The aim here is to find, among 11 crystals that contain lanthanum, one with a density of states near the Fermi level of 0.420 states/eV per atom to within 0.040 states/eV per atom. Each candidate gets its own LDA calculation in PySCF, one after the other. For the geometry, we relied on structures relaxed earlier with PBEsol.

Each candidate's mean atomic mass is known in advance, and the list is below.

```
candidate           mean atomic mass (u)
LaIn3 (Cu3Au type)                 120.8
La8Se (P-62m)                      132.3
LaIrSi3 (I4mm)                      83.1
LaB6 (Pm-3m)                        29.1
La2Ge (P6_3/mmc)                   116.8
LaIr3Si2 (P6/mmm)                  128.6
LaZn3Si2 (P6/mmm)                   65.2
La8S (P-62m)                       127.0
La2HgSi2Pb (Imm2)                  123.6
LaC2 (I4/mmm)                       54.3
LaTe (rock salt)                   133.3
```

Previous calculations on crystals that contain lanthanum show a pattern: where the mean atomic mass is higher, the density of states near the Fermi level is mostly higher as well. This steers our choice. Starting with LaB6, we get a density of states near the Fermi level of 0.125 states/eV per atom. The value is too low, so we went for LaC2, which has a higher mean atomic mass of 54.3 u. It gives 0.302 states/eV per atom. A linear estimate from the last two results points to a mean atomic mass near 71.1 u. The nearest remaining candidate is LaZn3Si2 (65.2 u), which gives 0.425 states/eV per atom. With that, we have found the crystal we wanted, and no further candidates need checking.